We search 10 crystals that contain cobalt for a density of 6.358 g/cm³, within 0.200 g/cm³, calculating one candidate after another with PBE as implemented in SIESTA.

Each candidate's mean atomic mass is known in advance, as the following table shows.

| candidate | mean atomic mass (u) |
|---|---|
| CoCu4AgSn2 (R3m) | 82.3 |
| Al7Co4Ir (Pmmm) | 51.4 |
| ZrHfCo4Ge4 (Cmmm) | 79.6 |
| TiCoSi4 (Amm2) | 36.5 |
| Nb3Co2NiRu6 (Pmm2) | 88.5 |
| CoB (Pnma) | 34.9 |
| Co6PdPtSi8 (R3) | 55.0 |
| MnCoNiPd (Pmmm) | 69.7 |
| Co3S4 (Fd-3m) | 43.6 |
| CoPtSi2 (Pmc2_1) | 77.5 |

For crystals that contain cobalt, a higher mean atomic mass has mostly gone along with a higher density in earlier results. That trend guides which candidate to try. The first candidate is Co3S4, with a density of 5.051 g/cm³. With the result below the target, we try Co6PdPtSi8, whose mean atomic mass of 55.0 u is higher. Its result is 7.702 g/cm³. The last two results, joined by a straight line, suggest a mean atomic mass of about 49.2 u. The closest remaining match is Al7Co4Ir, with 51.4 u, giving 5.671 g/cm³. Taken together, the results and the rule behind the search suggest that the wanted crystal has a mean atomic mass somewhere between 51.4 u and 55.0 u. Among the candidates not yet tried, there is none in that range, and so the search closes without a match. Of everything computed, Al7Co4Ir's 5.671 g/cm³ came nearest.